Our task is to find the biaxial strain in the (110) plane for which the strain normal to the plane of Zr3VC4 (Pm-3m) comes to 1.0 %, allowing a deviation of 0.1 %. The calculations are done with r2SCAN in VASP 6.6.1. Keep in mind that the search is limited to the settings -2, -1, +1 and +2 %, because runs can only be carried out at these.

We begin at +1 % and obtain −0.5 %. The result so far is too low. Since a crystal that is stretched in a plane usually gets thinner across it, the next setting should lie on the side that corrects this, so we ran −2 %, which gave 1.1 %. This result meets the target within the tolerance, so we stopped the search at this point.